A target Fermi velocity for WMoN2 (Pmm2): search over the biaxial strain in the (010) plane

For WMoN2 (Pmm2), a Fermi velocity of 5.139 ×10⁵ m/s is wanted, within 0.020 ×10⁵ m/s. The biaxial strain in the (010) plane that gives it is found from PBE calculations in VASP. The runs are limited to -2, -1, 0, +1 and +2 %.

The first run is made at 0 %. It gives 5.348 ×10⁵ m/s.

Too high a value is obtained. One run does not show the direction. A second run is therefore made at +2 %, with 5.136 ×10⁵ m/s.

The result is close enough to 5.139 ×10⁵ m/s, and the search is complete.